**A search through point defects in crystals that contain zirconium for a specific defect formation energy**

Out of 15 point defects in crystals that contain zirconium, the goal is one with a defect formation energy of 6.94 eV, within 0.30 eV. Candidates are calculated one after another with r2SCAN in VASP 6.6.1. Previous calculations have already provided the maximum shift of a host atom of all candidates, as shown here:

| candidate | crystal structure | defect | max. shift of a host atom (Å) |
|---|---|---|---|
| ZrSO | P4/nmm | Li interstitial, cell of 25 atoms | 0.096 |
| ZrHf2TiO8 | P-42m | Hf vacancy, cell of 23 atoms | 0.336 |
| Zr4HfTiSi4 | P4/m | Zr vacancy, cell of 29 atoms | 0.055 |
| LiMg14Zr | Amm2 | Mg vacancy (site 2 of 7), cell of 31 atoms | 0.061 |
| Zr2SnC | P6_3/mmc | Sn vacancy, cell of 31 atoms | 0.061 |
| Zr2HfCN2 | P3m1 | N vacancy (next to 6 Zr), cell of 23 atoms | 0.048 |
| ZrSi5N8 | I-4 | N vacancy (next to 3 Si), cell of 27 atoms | 0.193 |
| Zr3Si3N8 | R3 | N vacancy (next to 3 Si), cell of 27 atoms | 0.157 |
| ZrTiNO | R3m | Ti-on-Zr antisite, cell of 28 atoms | 0.085 |
| Zr2CS | P6_3/mmc | C-on-S antisite, cell of 32 atoms | 0.155 |
| Zr6AlSn | Pm-3 | Sn vacancy, cell of 31 atoms | 0.019 |
| Zr2TiN3 | P2/m | Zr vacancy (site 3 of 3), cell of 23 atoms | 0.156 |
| ZrNbCN | R3m | Zr-on-Nb antisite, cell of 28 atoms | 0.038 |
| ZrHfO4 | I4_1/a | H interstitial, cell of 25 atoms | 0.501 |
| ZrTaC2 | R-3m | Ta-on-Zr antisite, cell of 28 atoms | 0.051 |

A rule of thumb from earlier work on point defects in crystals that contain zirconium: where the maximum shift of a host atom is larger, the defect formation energy is mostly higher. This guides the choice here.

1. The calculation for the Zr vacancy in Zr4HfTiSi4, the first candidate, gives 4.29 eV.
2. The result is below the target, so I moved to a crystal with a larger maximum shift of a host atom, namely the N vacancy in Zr3Si3N8 (0.157 Å). That gives 5.10 eV.
3. Drawing a straight line through the last two points, the target sits near a maximum shift of a host atom of 0.389 Å. The closest remaining crystal is the Hf vacancy in ZrHf2TiO8, at 0.336 Å, which gives 17.83 eV.
4. The linear estimate through the last two runs is a maximum shift of a host atom near 0.183 Å. The best match left is the N vacancy in ZrSi5N8, with 0.193 Å, giving 5.22 eV.

The search stops here with nothing found. Based on the runs so far and the rule used to pick candidates, the maximum shift of a host atom of the crystal we are looking for has to be between 0.193 Å and 0.336 Å. Of the candidates not yet tried, none lands inside that window. For reference, the best we saw was 5.22 eV for the N vacancy in ZrSi5N8.